For PbZrO3 (Amm2), we search for the biaxial strain in the (001) plane that gives a volume per atom of 14.81 Å³, within 0.04 Å³, using PBE as implemented in Quantum ESPRESSO. We compute this quantity only at -2.4, -1.2, 0, +1.2 and +2.4 %.

The first run, at 0 %, gives 15.00 Å³. So far the value is too high. The known trend that stretching a crystal usually gives it more volume points toward −1.2 %, and the run there produces 14.81 Å³. With this value inside the tolerance around the target of 14.81 Å³, the search concludes.